The estimated Vickers hardness of crystals of four elements: a search for a target value

We search among 13 crystals of four elements for one whose estimated Vickers hardness equals 4.3 GPa to within 0.4 GPa. Each candidate is calculated in turn, using PET-OMat-S+D3(BJ) in UPET 0.3.1. The table below lists, for each candidate, the mean nearest-neighbour distance obtained in earlier calculations.

| candidate | structure | mean nearest-neighbour distance (Å) |
|---|---|---|
| Al3B2SbAs4 | Cm | 2.2683 |
| Al2InSbAs2 | I-4m2 | 2.5413 |
| Al3In2SbAs4 | R3m | 2.5320 |
| Si2Ge3SnN8 | Pm | 1.7993 |
| AlGa2SbP2 | Cm | 2.4014 |
| Al2Ga4As3P3 | P3m1 | 2.3961 |
| AlGa3In2N6 | P31m | 1.9555 |
| Ga4Sb2AsP | P-4m2 | 2.4983 |
| AlGa3In2N6 | Cm | 1.9671 |
| AlGaInSb3 | Pm | 2.6858 |
| Al2GaIn2N5 | Cm | 1.9465 |
| Ga2In2Sb3As | Cm | 2.6088 |
| Ga3InSbAs3 | Cm | 2.5036 |

Earlier results for crystals of four elements show that those with a larger mean nearest-neighbour distance mostly have a lower estimated Vickers hardness. This trend guides the choice of which candidate to try next.

The first candidate is Si2Ge3SnN8, and its estimated Vickers hardness comes out as 10.1 GPa. Because the last value is too high, the next candidate should have a larger mean nearest-neighbour distance. Al3B2SbAs4, at 2.2683 Å, is chosen and yields 5.3 GPa. The linear estimate based on the two most recent results is a mean nearest-neighbour distance of about 2.3660 Å. Al2Ga4As3P3 comes closest among the remaining crystals, at 2.3961 Å, and gives 6.4 GPa. The result for Al2Ga4As3P3 moved away from the target, against the rule of thumb, so the mean nearest-neighbour distance is clearly not all that counts. The search continues nonetheless. Being above the target, the result points toward a larger mean nearest-neighbour distance, so we calculate Al2InSbAs2 (2.5413 Å) and find 4.5 GPa. With that, the search is over, since this crystal matches the target within the tolerance after four runs.